Choice of a crystal with a prescribed volume per atom from crystals of four elements

This section looks among 10 crystals of four elements for one whose volume per atom lies within 0.700 Å³ of 25.024 Å³. Each candidate was calculated in turn with PBE in GPAW.

The following table gives the known mean atomic mass for every candidate.

| candidate | structure | mean atomic mass (u) |
|---|---|---|
| Ni7PdSiGe7 | Pm | 66 |
| LiMg2In2Ni3 | P-4m2 | 58 |
| Zr3Co2WSi3 | Amm2 | 73 |
| CsLaAl2As2 | Pm | 79 |
| Mg3Pb3Se4S2 | P4mm | 90 |
| K2CdSiSe4 | I-4 | 67 |
| Hf2Ti3B2C3 | Cm | 56 |
| W2MoSiGe5 | C2 | 95 |
| Sr2HfTiO6 | P4/mmm | 50 |
| Zn2Cd2HgS5 | Cm | 72 |

The choice was guided by earlier results for crystals of four elements, in which a higher mean atomic mass mostly came with a larger volume per atom.

A first calculation for LiMg2In2Ni3 gave 15.320 Å³.

The value was too low. Zn2Cd2HgS5 has a higher mean atomic mass (72 u) and gave 23.617 Å³.

I estimated the required mean atomic mass at about 74 u with a straight line through the last two points. Zr3Co2WSi3, at 73 u, was the closest match left and gave 15.549 Å³.

Zr3Co2WSi3 did not follow the expected trend, and its result lies further from the target. Factors other than the mean atomic mass evidently play a part. As the result was below the target, the next candidate needed a higher mean atomic mass. Mg3Pb3Se4S2, with 90 u, gave 25.129 Å³.

With this result inside the tolerance, this crystal is the one sought, found after four runs.